### Which pressure gives the wanted minimum direct gap for Zn2TeSe (P-4m2)

The task is to find the pressure at which the minimum direct gap of Zn2TeSe (P-4m2) reaches 2.04 eV, within 0.01 eV. Calculations with LAK in VASP answer it. Relaxation of the structures was done first, with PBEsol. The search is limited to 0, 2, 4 and 6 GPa. Runs cannot be made at any other setting.

First run: at 0 GPa, the value is 1.86 eV. Run one sat at the edge of the available settings. It came out too low. The remaining candidates all lie on one side. Next is 4 GPa. Its value is 2.00 eV. The last two runs suggest, on a straight line, a setting of about 5.1 GPa. The nearest available one is 6 GPa. At 6 GPa, the value is 2.04 eV. The result meets the target of 2.04 eV within the tolerance. The search stops after three runs.